Among 11 crystals that contain sulfur, we look for a band gap of 1.043 eV within 0.070 eV, running PBE+D3 calculations in SIESTA 5.4.2 for one candidate at a time. We relax the crystal structures with PBE before these calculations.

The following table gives the known mean atomic mass for each candidate.

\begin{tabular}{lrr}
\hline
candidate & structure & mean atomic mass (u) \\
\hline
AlGaIn2S6 & Cm & 51.87 \\
Zn4CdSe4S & Imm2 & 72.19 \\
Au2S3 & Fdd2 & 98.02 \\
ZnCdHgS3 & Cm & 79.09 \\
Zn2TeS & R3m & 72.60 \\
Cd3TeSeS & Imm2 & 95.98 \\
ZnSiS3 & R3c & 37.93 \\
Zn6Cd2Te2SeS5 & Cmm2 & 69.47 \\
Ga2S3 & Cc & 47.13 \\
Mg3B2S6 & Pnnm & 26.08 \\
ZnHgTeS & R3m & 106.41 \\
\hline
\end{tabular}

The choice follows a trend from earlier results for crystals that contain sulfur: where the mean atomic mass is higher, the band gap is mostly smaller. Our first calculation, for AlGaIn2S6, yields a band gap of 1.159 eV. The last value lies above the target, so the next candidate needs a higher mean atomic mass. We choose Zn6Cd2Te2SeS5 (69.47 u), which gives 1.030 eV. This crystal is the one the search looks for, so it ends here.